Volume per atom of WMoS4 (P-6m2) as a function of strain along [0001] under uniaxial stress

For WMoS4 (P-6m2), we look for the strain along [0001] under uniaxial stress that brings the volume per atom to 18.34 Å³, to within 0.01 Å³, using rev-vdW-DF2 calculations in CP2K 2026.2. For this, the options are 0, +0.5, +1 and +1.5 %, with nothing outside that list.

We start at +0.5 %, which gives 18.17 Å³. +1.5 % comes next, because the value is too low and stretching a crystal usually gives it more volume. This run gives 18.34 Å³. That is within tolerance of the target, so the search stops here after two runs.